Finding the biaxial strain in the (001) plane at which Mo4Te3SeS4 (Pm) reaches a target density

The goal is to find the biaxial strain in the (001) plane that brings the density of Mo4Te3SeS4 (Pm) to 6.502 g/cm³, with a tolerance of 0.010 g/cm³. Each run is a PET-OMat-S+D3(BJ) calculation in UPET 0.3.1. In this exercise, calculations are limited to -0.5, 0, +0.5 and +1 %.

Our first run is at 0 %. The result is 6.525 g/cm³. The current value is too high. We know that stretching a crystal usually lowers its density. That points to +1 % as the next setting, and it gives 6.421 g/cm³. One of the runs at 0 % and +1 % is above the target and the other below, so we go to +0.5 % in between. The result is 6.471 g/cm³. No setting reaches the target. The neighbouring settings 0 % and +0.5 % give results on either side of 6.502 g/cm³, but neither is within the tolerance. The closest is 0 %, with 6.525 g/cm³. A straight line between the two results reaches 6.502 g/cm³ at about +0.21 %.